Which of 10 crystals that contain potassium has a mean nearest-neighbour distance of 2.05 Å, within 0.06 Å? The mean nearest-neighbour distance is calculated for one candidate at a time, with SCAN in VASP. The table below lists the mean atomic mass of each candidate, which is already known.

```
candidate	structure	mean atomic mass (u)
KYSn2O6	Amm2	46.14
K2PdBr4	P4/mmm	72.03
KCdI2Br	P4/mmm	97.04
KCdCClO3	P-6m2	35.28
KB3H3	Fm-3m	10.65
K3Bi	Fm-3m	81.57
KCdHCO3	P-6m2	30.36
KIO3	R3m	42.80
KLiTaNbO6	R3	41.59
KNa3Te2	P-4m2	60.54
```

The choice here is guided by earlier results for crystals that contain potassium: a higher mean atomic mass mostly comes with a larger mean nearest-neighbour distance.

We start with K2PdBr4, which gives 2.72 Å. Too high. A lower mean atomic mass should help, so KYSn2O6 (46.14 u) comes next and yields 2.13 Å. A linear estimate based on the last two results points to a mean atomic mass of about 42.63 u, and KIO3, the nearest remaining candidate at 42.80 u, yields 2.05 Å. That matches the target of 2.05 Å, so this is the crystal that was sought.